## Finding the share of S replaced by O at which VWMo2S8 (Cm) reaches a wanted volume per atom

Using the unnamed code with PBE+D3(BJ), we search for the share of S replaced by O at which the volume per atom of VWMo2S8 (Cm) equals 15.1 Å³, allowing 0.5 Å³. Runs can be performed at 0, 25, 62.5, 87.5 and 100 %, but not at any intermediate setting.

A first run at 100 % gives 11.2 Å³. Our first choice was an extreme setting, and its result was too low. All remaining candidates therefore lie on one side, and 62.5 % comes next, with a result of 13.8 Å³. The last step went the right way but not far enough, so we go on to 25 %, which gives 16.1 Å³. No available setting meets the tolerance. The neighbours 25 % and 62.5 % bracket the target of 15.1 Å³, and 25 % comes closest at 16.1 Å³. Linear interpolation puts the target near 41 %.